We screen 11 crystals of space group P2 for a volume per atom of 9.5 Å³, with a tolerance of 1.0 Å³. Each calculation uses PBE in VASP 6.6.1 and treats a single candidate.

The following table gives the known mean atomic mass for all candidates.

| candidate | mean atomic mass (u) |
|---|---|
| Si5O12 | 20 |
| Si2SnB3 | 35 |
| ZnS7 | 36 |
| In3SbAs2 | 103 |
| Sn | 119 |
| In5Sb2As3 | 104 |
| Si2N | 23 |
| BeH2 | 4 |
| Mg3ZnTe4 | 81 |
| Mg5CdS6 | 36 |
| HfSi3O8 | 33 |

Among crystals of space group P2, those with a higher mean atomic mass mostly have a larger volume per atom, according to earlier results. The search uses this trend. The first candidate is In3SbAs2. Its volume per atom comes out as 25.9 Å³. This exceeds the target. The next candidate has a lower mean atomic mass. We choose Si2SnB3, with 35 u, which yields 13.6 Å³. Since the value is above the target, we try Si2N, with a lower mean atomic mass of 23 u. This gives 12.6 Å³. The value lies above the target, so we move to a lower mean atomic mass. BeH2 has 4 u and gives 8.6 Å³. With this result inside the tolerance, the search identifies this crystal and stops.